Target: an effective hole mass of 0.46 mₑ, within 0.06 mₑ, among 8 crystals of four elements. Each candidate is calculated in turn with PBE in CP2K. From earlier calculations, the band gap of each candidate is:

```
candidate   structure  band gap (eV)
Zr2HfSnO8       I-42m           3.57
Zn3AlInO6         R3m           1.26
ZrSi2GeO8        Imm2           2.18
BaSrMg4P4       P-3m1           1.41
Zr2HfTiO8          Cm           2.82
VBi2PO8           I-4           2.31
CaHf2SnO6        Amm2           2.89
Al8Sb4AsP3      I-4m2           0.67
```

Within crystals of four elements, the band gap and the effective hole mass have tended to rise together: those with a larger band gap mostly have a larger effective hole mass. This informs the choice. The first candidate is VBi2PO8, and its effective hole mass comes out as 1.10 mₑ. Too high. Moving to a smaller band gap, the next candidate is Zn3AlInO6 (1.26 eV), which gives 1.04 mₑ. Next, Al8Sb4AsP3, picked for its smaller band gap of 0.67 eV because the last value was too high. It returns 0.22 mₑ. After three runs, the search ends without a candidate. The guiding rule and the data collected place the required band gap between 0.67 eV and 1.26 eV, and no remaining untried candidate lies there. Closest result: Al8Sb4AsP3, with 0.22 mₑ.